# Finding a wanted ionisation energy among films with (11-20) faces

Which of 13 films with (11-20) faces reaches an ionisation energy of 6.180 eV, within 0.100 eV? PBEsol calculations in VASP test one candidate at a time.

Earlier calculations already provide the mean nearest-neighbour distances of the candidates, shown here:

| candidate | crystal structure | film | mean nearest-neighbour distance (Å) |
|---|---|---|---|
| ScInPN(11-20) | R3m | 5.6 Å | 2.1547 |
| AlGaO3(11-20) | R3c | 7.3 Å | 1.8465 |
| BaSrO2(11-20) | P-6m2 | 7.3 Å | 2.4228 |
| AlInSbP(11-20) | R3m | 8.4 Å | 2.5008 |
| Al4GaAs2P3(11-20) | R3m | 3.9 Å | 2.3276 |
| BeO(11-20) | wurtzite | 4.0 Å | 1.5637 |
| AlGaAsP(11-20) | P3m1 | 3.9 Å | 2.3348 |
| Sb(11-20) | R-3m | 6.5 Å | 2.7908 |
| Zn3SeS2(11-20) | R3m | 7.7 Å | 2.2898 |
| Sb3As2(11-20) | – | 11 Å, As at the surface | 2.6150 |
| LiScS2(11-20) | P-6m2 | 13.0 Å | 2.4649 |
| MgZnSeS(11-20) | P3m1 | 10.0 Å | 2.3745 |
| ZnS(11-20) | R3m | 3.8 Å | 2.2367 |

For films with (11-20) faces, earlier results suggest that the ionisation energy is mostly lower where the mean nearest-neighbour distance is larger, so the choice follows the mean nearest-neighbour distance.

Al4GaAs2P3(11-20) comes first. Its ionisation energy is 5.754 eV. To go up, the next choice is Zn3SeS2(11-20), whose mean nearest-neighbour distance of 2.2898 Å is smaller. It gives 5.998 eV. Since the result falls short of the target, the next candidate is chosen with a smaller mean nearest-neighbour distance. This is ZnS(11-20), with a mean nearest-neighbour distance of 2.2367 Å, and its calculation yields 6.138 eV. This crystal fits the target, so the search stops here.